### Search over pressure for a target lattice parameter a of Si (diamond)

Using Quantum ESPRESSO with PBEsol, I looked for the pressure at which the lattice parameter a of Si (diamond) came to 5.3277 Å, allowing a deviation of 0.0050 Å. Only the settings 0, 1.5, 3, 4.5 and 6 GPa were available for runs, so I could not check anything in between.

At 0 GPa, the first result was 5.4312 Å.

Since pressure usually shortens the lattice parameters and the current value was too high, the next run went to 3 GPa. That run gave 5.3769 Å.

The last two runs, joined by a straight line, pointed to about 5.7 GPa. The closest setting I could use was 6 GPa, and it gave 5.3290 Å.

That was within the tolerance of the target, so the search stopped there.